Finding the thickness of a film with (101) faces that gives CoPt (P4/mmm) a chosen mean nearest-neighbour distance

Runs with EAM in LAMMPS are used to find the thickness of a film with (101) faces that brings the mean nearest-neighbour distance of CoPt (P4/mmm) to 2.571 Å, within 0.001 Å. The choice is limited to 6.5, 8.7, 10.9 and 13.1 Å, since runs are possible only there.

A first run at 13.1 Å yields 2.583 Å.

At the first setting, which lies at one end of those available, the value is too high. It follows that the next candidate is 8.7 Å. This run gives 2.571 Å.

That is close enough to 2.571 Å. The search needed two runs in all.